To see at which strain along [001] under uniaxial stress MgScNO (P4/mmm) attains a density of 3.945 g/cm³, within 0.005 g/cm³, we run a sequence of calculations with PBEsol in Quantum ESPRESSO. It is worth stating the constraint explicitly: the only settings available for runs are -2.4, -1.2, 0, +1.2 and +2.4 %.

The first calculation is done at +1.2 %. It gives 3.918 g/cm³.

The value so far is too low. Since stretching a crystal usually lowers its density, the next setting should lie on the side this indicates, and so we take -1.2 %, which gives 3.970 g/cm³.

If we draw a straight line through the last two points, it meets the target near 0.0 %. We take 0 %, the closest setting we have, and obtain 3.944 g/cm³.

The result is close enough to the target of 3.945 g/cm³, and no further runs are needed.